The film height of SnPHS3 (single layer) depends on the biaxial strain in its plane, and PBEsol runs in GPAW 26.7.0 are used to find where it reaches 5.35 Å, within 0.01 Å. The workflow accepts 0, +0.8, +1.6 and +2.4 % as settings and no others.

A first calculation at +1.6 % gives 5.23 Å. Too low, but a single run cannot show which way to move. The second run, at 0 %, yields 5.35 Å. The target of 5.35 Å is met within the tolerance after two runs.